Finding the right pressure for a chosen mean nearest-neighbour distance in La2Y2Si3 (P-6m2)

The goal is a mean nearest-neighbour distance of 2.705 Å for La2Y2Si3 (P-6m2), give or take 0.003 Å. The question is what pressure gets there. We use PET-OMAD-S calculations in UPET to find out. Runs were possible at a fixed set of settings only. These were 0, 1.5, 3 and 4.5 GPa.

At 3 GPa, the calculation gives 2.720 Å. It is known that pressure usually brings the atoms closer together. With the value too high, the search turns to 4.5 GPa. The result there is 2.703 Å. This is close enough to the target of 2.705 Å. The search stops after two runs.